This section looks for the pressure that brings the maximum zone-centre phonon frequency without LO shift of YTlAu2 (Heusler) to 91.69 cm⁻¹ within 0.50 cm⁻¹. Each run is a PET-OMat-S calculation in UPET. The settings we are able to run are 0, 0.5, 1 and 1.5 GPa, and no others.

We start at 1 GPa and get 99.13 cm⁻¹. The value is above the target, but from a single run we cannot tell the direction. A second run at 1.5 GPa gives 102.56 cm⁻¹.

A linear estimate from the last two runs points to about −0.08 GPa. We take 0 GPa, the closest available setting, and get 92.00 cm⁻¹. That falls within the tolerance, so the search is finished.